The aim is to establish, by PBEsol calculations in VASP 6.6.1, the biaxial strain in the (110) plane at which the volume per atom of Ba2TiSnO6 (P4/mmm) equals 13.7 Å³ to within 0.1 Å³. Only the settings -3, -1.5, 0, +1.5 and +3 % are available for calculation.

Starting at 0 %, the value obtained is 13.4 Å³. The result stands too low, and stretching a crystal usually gives it more volume. On that basis +3 % is chosen next and gives 13.9 Å³. A straight line through the last two runs reaches the target at about +1.8 %. The nearest available setting is +1.5 %, which gives 13.7 Å³. That is close enough to the target, and the search stops at this point.